The target is a volume per atom of 10.70 Å³ for Sc3AlInN5 (R3m), within 0.02 Å³, and the variable to adjust is the biaxial strain in the (10-10) plane. Each run was a calculation with PET-MAD-S 1.6 in UPET. The calculations were limited to the settings -1.5, -0.75, 0, +0.75 and +1.5 %. Any answer therefore refers to one of these values rather than to a point in between.

The search began with a run at 0 %, giving 10.93 Å³.

It is known that stretching a crystal usually gives it more volume. As the result up to this point was too high, this pointed towards -1.5 %, which gave 10.70 Å³.

This lies close enough to the target of 10.70 Å³, and the search was therefore stopped after two runs.